This search goes through 11 crystals of four elements looking for a Young's modulus of 145 GPa within 4 GPa. The Young's modulus of each candidate comes from a separate SevenNet-0+D3(BJ) calculation in SevenNet. Here is the mean nearest-neighbour distance for each candidate, as found in earlier calculations.

```
candidate     structure  mean nearest-neighbour distance (Å)
HfTi2SiO8          C2/m                               1.8693
Al6Sb3AsP2         P31m                               2.4413
ZnGaTlO4            R3m                               2.0220
Mg2Zn3Cd2S7         R3m                               2.3816
MgZnSiO4             Cm                               1.7409
GaIn6As6P          Imm2                               2.5870
Sr2NiSeO6          I4/m                               2.0124
Cd2HgSeS2          Imm2                               2.5693
CuBSeS       I2_12_12_1                               2.0445
BiSbTeSe2          P2/m                               2.8712
Ti2Si3SnO12          P1                               1.6878
```

Earlier results for crystals of four elements show that those with a larger mean nearest-neighbour distance mostly have a lower Young's modulus. This guides which candidate to try next. The first candidate is HfTi2SiO8, and its Young's modulus comes out at 277 GPa. The result is above the target. Next is GaIn6As6P, whose mean nearest-neighbour distance is larger at 2.5870 Å, and it comes out at 52 GPa. From the last two results, a linear estimate gives a mean nearest-neighbour distance of about 2.2904 Å. Mg2Zn3Cd2S7, at 2.3816 Å, is the closest remaining candidate, and the calculation gives 58 GPa. Below target. Going to a smaller mean nearest-neighbour distance, we calculate Sr2NiSeO6 (2.0124 Å) and get 143 GPa. Since the value is within the tolerance, this is the crystal the search was meant to find.